I want to find which of 17 crystals of space group R3m has a minimum direct gap of 3.1 eV, within 0.2 eV. I calculate the minimum direct gap for one candidate at a time with HSE06@PBE in GPAW. The crystal structures had been relaxed with PBEsol before these calculations. Candidates with their mean atomic mass, known in advance:

```
candidate    mean atomic mass (u)
Al8C4S3O                       24
MgPbTeSe                      110
GeSn3Te4                      117
ZnAlPS                         39
Sr3LaTa3O12                    60
MgSiN2                         20
ZrGe2N4                        42
MgGa3InCdO8                    42
NaAsTeSe                       76
ZnCdSe2                        84
AlInP2                         51
K2SeI3Br3                      86
MgHgTeSe                      108
Cs2Tl2I3Cl3                   116
SiC3                           16
GeSnTeSe                       99
Sn4TeS7                        69
```

I go by a trend among crystals of space group R3m: a higher mean atomic mass usually comes with a smaller minimum direct gap. The first candidate is AlInP2, and its minimum direct gap comes out as 2.4 eV. The result is below the target, so I picked Al8C4S3O, with a lower mean atomic mass of 24 u. Result: 1.3 eV. With Al8C4S3O the result got further from the target, so the mean atomic mass alone does not decide it. To bring the value up I chose SiC3, whose mean atomic mass of 16 u is lower. Its result is 4.2 eV. A straight line through the last two results puts the target at a mean atomic mass of about 19 u. Among those left, MgSiN2 comes nearest (20 u), and it gives 3.0 eV. Good enough: this crystal meets the target, and it took four runs.